Calculations with PBE in CP2K are used to locate the strain along the line at right angles to a shortest lattice vector under uniaxial stress at which the band gap of ZrHfSe4 (single layer) equals 0.309 eV to within 0.010 eV. The geometries come from a prior relaxation with PBEsol. Runs are available only at -2.4, -1.2, 0, +1.2 and +2.4 %.

At 0 %, the starting point, the result is 0.416 eV. Too high, but one run gives no direction. A second run at +1.2 % yields 0.453 eV. From the last two runs, a straight line places the target at roughly -3.5 %, so the nearest available setting, -2.4 %, is run next and gives 0.188 eV. The last two results, joined by a straight line, point to about -0.8 %. We run the nearest available setting, -1.2 %, and obtain 0.303 eV. The result matches the target of 0.309 eV within the tolerance, so the search stops after four runs.